# Determination of the biaxial strain in its plane at which SnSe2 (single layer) attains a target electron affinity

For SnSe2 (single layer), the biaxial strain in its plane giving an electron affinity of 5.131 eV, with a tolerance of 0.005 eV, was searched for. The calculations were carried out at the HSE06@PBE level using GPAW 26.7.0. All structures had been relaxed previously, using PBE. Only the settings 0, +0.5, +1 and +2 % can be used for the runs.

A first calculation was made at 0 %, yielding 5.105 eV. A value below the target was obtained in the first run, which used a setting at one end of the range. The search is therefore continued on the one remaining side, with +0.5 %. The result is 5.132 eV.

This lies within the tolerance, and the search is ended. By interpolation between the runs, exactly 5.131 eV would be reached at about +0.481 %.